Among 15 films that contain lead, a crystal with a band gap of 2.664 eV, within 0.090 eV, was sought. Candidates were calculated one after another using PBEsol in the unnamed code. Values of mean nearest-neighbour distance for each candidate, taken from earlier calculations, were as follows.

```
candidate,crystal structure,film,mean nearest-neighbour distance (Å)
PbS(110),rock salt,10.4 Å,2.835
Na2PbO2(010),P2_12_12_1,13.5 Å,2.221
CdPbSeS(11-20),R3m,10.4 Å,2.599
LiPb(110),–,"10 Å, Pb at the surface",2.975
SnPb4Se5(010),R-3m,8.6 Å,2.826
Ti3Pb2O8(110),C2/m,5.3 Å,1.917
Ca6Pb4S5F10(11-20),–,"10 Å, Pb at the surface",2.374
Th2Sn3Pb3(111),–,"11 Å, Sn at the surface",3.249
MgPbSe2(110),–,"9 Å, Mg at the surface",2.684
Mg2Hg3Pb(001),–,"14 Å, Pb at the surface",2.976
Ti7Ru14Si5Pb2(110),–,"15 Å, Pb at the surface",2.542
ZrTiPb2O6(010),Amm2,12.0 Å,2.028
In3Sn2Pb3(0001),–,"11 Å, In at the surface",3.342
PbTe(001),–,"10 Å, Pb at the surface",3.132
Si2Ge3Pb(010),Imm2,18.3 Å,2.459
```

The choice was guided by earlier results for films that contain lead: in most of them, a larger mean nearest-neighbour distance came with a smaller band gap.

1. Starting with Mg2Hg3Pb(001), the result was 0.000 eV.
2. The value was too low. The search moved to a smaller mean nearest-neighbour distance with Ti3Pb2O8(110) (1.917 Å), which gave 2.717 eV.

The target was met by Ti3Pb2O8(110), at 2.717 eV, after two runs in total.